The task is to find which of 9 crystals of space group R-3m has a minimum direct gap of 0.46 eV, within 0.08 eV. The minimum direct gap is calculated for one candidate at a time, with LDA (VWN) in FLEUR. A prior relaxation with rev-vdW-DF2 provided the structures for these calculations.

The mean atomic mass is known for all candidates. The table lists it.

| candidate | mean atomic mass (u) |
|---|---|
| Sc2SnTe4 | 103 |
| PbBr2 | 122 |
| Tl2O | 142 |
| SnPbI4 | 139 |
| PbBi2Te4 | 162 |
| SnPbCl4 | 78 |
| SnPbBr4 | 108 |
| SnBi2Te4 | 150 |
| GeI2 | 109 |

The choice of candidates is guided by earlier results. For crystals of space group R-3m, those with a higher mean atomic mass mostly have a smaller minimum direct gap.

Candidate 1 is SnPbI4, with a minimum direct gap of 1.78 eV. This result is too high. A crystal with a higher mean atomic mass is therefore next. This is PbBi2Te4, with a mean atomic mass of 162 u. It gives 0.40 eV. The tolerance is met. The search ends after two runs.